Which of 13 crystals with the spinel structure has a lattice parameter a of 10.893 Å, give or take 0.090 Å? To answer this, we calculate the lattice parameter a of one candidate after another, using PBEsol in the unnamed code.

For each candidate we already know the mean atomic mass, as listed below.

| candidate | mean atomic mass (u) |
|---|---|
| Ga2CuO4 | 38.1 |
| MgV2O4 | 27.2 |
| Mg2TiO4 | 22.9 |
| CoNi2S4 | 43.5 |
| In2HgS4 | 79.8 |
| ZnIn2O4 | 51.3 |
| MgCr2Se4 | 63.5 |
| Na2WO4 | 42.0 |
| MnIn2O4 | 49.8 |
| ZnRh2O4 | 47.9 |
| Co2NiTe4 | 98.1 |
| Cr2CoO4 | 32.4 |
| Cr2FeO4 | 32.0 |

For crystals with the spinel structure, earlier results suggest that a higher mean atomic mass mostly goes with a larger lattice parameter a. This trend helps us decide which candidate to try next.

Our first choice is Mg2TiO4. Its lattice parameter a is 8.379 Å.

That falls short of the target, so we move to In2HgS4, which has a higher mean atomic mass of 79.8 u. The calculation gives 10.874 Å.

The search among the crystals is complete, since this one meets the target of 10.893 Å.